Biaxial strain in the (0001) plane needed for a given minimum direct gap in Rh2O3 (R-3c)

Target: a minimum direct gap of 0.54 eV ± 0.01 eV for Rh2O3 (R-3c). Setting varied: biaxial strain in the (0001) plane. Method: PBE, run in the unnamed plane-wave code. Runs are possible only at the following settings: 0, +1, +2 and +3 %.

The search starts at 0 %, which gives 0.83 eV.

With the first run at the edge of the range already too high, the remaining candidates all lie on one side. The next is +1 %, with 0.77 eV.

Not far enough yet. At +2 %, further in the same direction, the result is 0.66 eV.

A straight line through the last two runs reaches the target at about +3.1 %. The nearest available setting is +3 %, which gives 0.54 eV.

That is within the tolerance. The search stops here, after four runs.